Using r2SCAN in the unnamed code, we calculate the density of 12 crystals of space group I4/mmm one at a time until we find one that reaches 8.74 g/cm³ within 0.50 g/cm³.

As a guide, the following table gives the known mean atomic mass of each candidate.

```json
[
  {"candidate": "ZrTa2C3", "mean atomic mass (u)": 82},
  {"candidate": "LaC2", "mean atomic mass (u)": 54},
  {"candidate": "NbAl2Ni", "mean atomic mass (u)": 51},
  {"candidate": "YNi2Ge2", "mean atomic mass (u)": 70},
  {"candidate": "Pd8Mo", "mean atomic mass (u)": 105},
  {"candidate": "Au2Pd", "mean atomic mass (u)": 167},
  {"candidate": "K3Na2Br5", "mean atomic mass (u)": 56},
  {"candidate": "LaSi2", "mean atomic mass (u)": 65},
  {"candidate": "LaGe2", "mean atomic mass (u)": 95},
  {"candidate": "Bi2SO2", "mean atomic mass (u)": 96},
  {"candidate": "Au", "mean atomic mass (u)": 197},
  {"candidate": "Ti2Pb3O7", "mean atomic mass (u)": 69}
]
```

Earlier results for crystals of space group I4/mmm show that those with a higher mean atomic mass mostly have a higher density, and this guides our choice among the candidates. The first candidate is LaGe2, and the calculation gives a density of 5.78 g/cm³. To raise the result, a candidate with a higher mean atomic mass is selected: Pd8Mo (105 u), giving 11.76 g/cm³. The straight line through the two most recent results reaches the target at a mean atomic mass of about 100 u. Choosing the nearest remaining crystal, Bi2SO2 with 96 u, we find 9.03 g/cm³. That falls within the tolerance, so the search ends here with this crystal after three runs.